**Target mean nearest-neighbour distance of PbO2 (Pbcn): search over biaxial strain in the (100) plane**

At which biaxial strain in the (100) plane does the mean nearest-neighbour distance of PbO2 (Pbcn) reach 2.1469 Å, within 0.0009 Å? Calculations with PBEsol in VASP 6.6.1 answer this. Runs are possible only at the following settings: -1, 0, +1 and +2 %.

At 0 % the result is 2.1448 Å. So far the result is too low, and because stretching a crystal usually moves its atoms apart, the search moves to +2 %: 2.1542 Å. Between 0 % and +2 % the target is crossed. The run at +1 % gives 2.1495 Å. No available setting gives 2.1469 Å within the tolerance. It falls between the results for 0 % and +1 %, and the closer of these is 0 %, with 2.1448 Å. Linear interpolation suggests about +0.4 %.